For Mg4Zn3O7 (R-3m), we searched for the pressure that brings the volume per atom to 9.221 Å³, allowing a deviation of 0.020 Å³, using rigid-ion Morse as implemented in LAMMPS. Runs are available at 0, 2, 4 and 8 GPa and at no other settings.

Beginning at 0 GPa, we find 9.319 Å³.

The value so far is too high. Since pressure lowers the volume per atom, the next run moved to 2 GPa, which gave 9.219 Å³.

That result lies within the tolerance, and no further runs were needed. The search took two runs in total.

By interpolation between the runs, the setting for exactly 9.221 Å³ is about 1.96 GPa.